Among 10 sheets that contain tellurium, the task is to find one with a band gap of 0.92 eV, within 0.03 eV. The band gap is calculated with PBEsol+D3(BJ) in GPAW, one candidate at a time. For each candidate, the mean nearest-neighbour distance has been calculated before. These values are collected in the table below.

| candidate | form | mean nearest-neighbour distance (Å) |
|---|---|---|
| AlGa5Te3Se3 | single layer | 2.50 |
| Ga2TeSe | parallel, Se over a hollow | 2.49 |
| Sn3Te2S4 | single layer | 2.62 |
| AlGaTeSe | single layer | 2.50 |
| Sn3TeSeS4 | single layer | 2.60 |
| SbAsTe2Se | single layer | 2.81 |
| In2TeSe | single layer | 2.71 |
| BiSbTe2Se | single layer | 2.94 |
| Al2TeSe | single layer | 2.54 |
| BiSbTeSe2 | parallel, Se over Te | 2.87 |

In earlier results for sheets that contain tellurium, the mean nearest-neighbour distance and the band gap mostly move in opposite directions, so that a larger mean nearest-neighbour distance tends to mean a smaller band gap. The candidates are picked with this in mind.

We start with SbAsTe2Se, which gives 0.64 eV. This is too low, so the next candidate has a smaller mean nearest-neighbour distance: Sn3Te2S4, whose mean nearest-neighbour distance is 2.62 Å. It gives 0.73 eV. The result is below the target. We therefore move to a crystal with a smaller mean nearest-neighbour distance, namely Al2TeSe (2.54 Å), which gives 1.38 eV. A linear estimate puts the target at a mean nearest-neighbour distance of about 2.60 Å. Of the remaining crystals, Sn3TeSeS4 comes closest with 2.60 Å, and its calculation gives 0.93 eV. That value is close enough to 0.92 eV, so this crystal is the one sought, found after four runs.